**Band gap among crystals that contain oxygen**

We looked for a crystal among 10 crystals that contain oxygen whose band gap is 2.6 eV, with a tolerance of 0.1 eV. Each candidate was calculated in turn with vdW-DF-cx in SIESTA. Here are the formation energies of all the candidates, as found in earlier calculations.

```
candidate,formation energy (eV/atom)
ZrTiPb2O6 (P4mm),-2.6471
Mg5Zn2O7 (Immm),-2.5422
ZrHfO4 (P2_1/c),-3.6608
Ca3SeO2 (I4/mmm),-2.6117
CaH2O2 (P-3m1),-2.0216
TaSn2BiO6 (R-3),-1.9725
LaGaO3 (R-3c),-2.9303
SrCaSn2O6 (P4/mmm),-2.2625
ZrGe2SnO8 (P-1),-2.1873
MgSnO2 (P2_1/m),-1.9178
```

For crystals that contain oxygen, a higher formation energy usually goes along with a smaller band gap, based on earlier results. This helped us choose the next candidate.

We started with SrCaSn2O6, which gives 0.9 eV. This is too low, so next we tried a crystal with a lower formation energy: LaGaO3, whose formation energy is -2.9303 eV/atom. It gives 3.5 eV. Following a straight line through the last two points, the target should be at a formation energy of roughly -2.6991 eV/atom. ZrTiPb2O6 (-2.6471 eV/atom) is the closest remaining candidate, and it gives 2.5 eV. So this is the crystal we were looking for.